## The minimum direct gap of Ga2TeSe (P6_3mc) as the biaxial strain in the (0001) plane is varied

The task is to find the biaxial strain in the (0001) plane at which Ga2TeSe (P6_3mc) has a minimum direct gap of 0.268 eV, to within 0.010 eV, using calculations with LDA in GPAW. You are limited to the settings -3, -1.5, 0 and +1.5 %, and no runs can be made at values in between.

As a starting point we take 0 %, and the result is 0.302 eV.

Because the result is too high and a single run says nothing about the direction, we add a run at -1.5 %. The result is 0.583 eV.

Because the result moved away from the target, we switch to the opposite side and run at +1.5 %, which gives 0.273 eV.

This result is within the tolerance, which completes the search.